We look for the pressure at which the mean nearest-neighbour distance of TiIr3 (Cu3Au type) reaches 2.722 Å within 0.001 Å, and answer this with PET-OMat-S calculations in UPET. The available settings are 0, 2, 4, 6 and 8 GPa, and no others.

Our first run uses 8 GPa and returns 2.716 Å.

The value so far is too low. Since pressure usually brings the atoms closer together, the next run moves to 4 GPa, which gives 2.728 Å.

A straight line through the last two runs reaches the target at about 6.0 GPa. The nearest available setting is 6 GPa, and it gives 2.722 Å.

The value falls within the tolerance, and the search concludes here.